Choosing from sheets that contain tin on the basis of effective hole mass

The task is to find, among 13 sheets that contain tin, one with an effective hole mass of 0.821 mₑ to within 0.060 mₑ. Candidates are calculated one by one with rev-vdW-DF2 in VASP 6.6.1. For each candidate, the band gap has already been calculated. The values are as follows.

```
candidate            form  band gap (eV)
CdSnI3Br         2 layers          1.650
Ge6Sn2Se5S3      2 layers          0.938
ZnSnTe2          2 layers          0.327
PtMoSnSe6    single layer          0.407
SnPbTe2          3 layers          0.342
PtSnSe4          3 layers          0.367
Sn2SeS3          3 layers          0.807
MgSnO2       single layer          1.908
ZrHfSn2S8        2 layers          1.186
ZrSnF6           2 layers          4.127
GeSnS3           2 layers          1.493
SnPS3            3 layers          1.550
HfSn2SeS5        2 layers          0.597
```

For sheets that contain tin, earlier calculations indicate that the effective hole mass is mostly larger where the band gap is larger. The selection of candidates follows this trend.

1. Starting with PtMoSnSe6, one obtains 0.511 mₑ.
2. With the result below the target, Ge6Sn2Se5S3 follows, having a band gap of 0.938 eV, which is larger. Its result is 0.363 mₑ.
3. With Ge6Sn2Se5S3, the search moves away from the target despite the rule of thumb, indicating that more than the band gap matters. With the result below the target, CdSnI3Br follows, having a band gap of 1.650 eV, which is larger. Its result is 0.834 mₑ.

As the value meets the target of 0.821 mₑ within the tolerance, the search ends with this crystal.